Out of 12 crystals that contain aluminium, we want the one with a maximum zone-centre phonon frequency without LO shift of 186.86 cm⁻¹, give or take 10.00 cm⁻¹. Each candidate gets its own LDA run in CP2K.

First, the mean nearest-neighbour distance of each candidate. These come from earlier calculations.

```
candidate  structure  mean nearest-neighbour distance (Å)
Al2GaSb3       I-4m2                                2.634
AlIn3Sb3P        R3m                                2.568
AlFe3          Fm-3m                                2.427
AlInO3           R3c                                1.920
AlIn2Sb2N      I-4m2                                2.432
Al5As2P3       I-4m2                                2.375
Al2CoO4       spinel                                1.900
AlIn5Bi6       P-4m2                                3.035
Al2Ge2S5       P-3m1                                2.476
Al3Sb2As        Imm2                                2.513
ScAlAs2         P3m1                                2.478
Al3As2P        I-4m2                                2.400
```

Earlier results on crystals that contain aluminium tell us something. Mean nearest-neighbour distances and maximum zone-centre phonon frequencies without LO shift mostly move in opposite directions there. A larger mean nearest-neighbour distance points to a lower maximum zone-centre phonon frequency without LO shift. That guides the search. Let's begin with Al2Ge2S5. We get 425.26 cm⁻¹. The value is too high, so we move to a larger mean nearest-neighbour distance. We take AlIn5Bi6 (3.035 Å) and get 186.54 cm⁻¹. That is close enough to 186.86 cm⁻¹. We are done after two runs.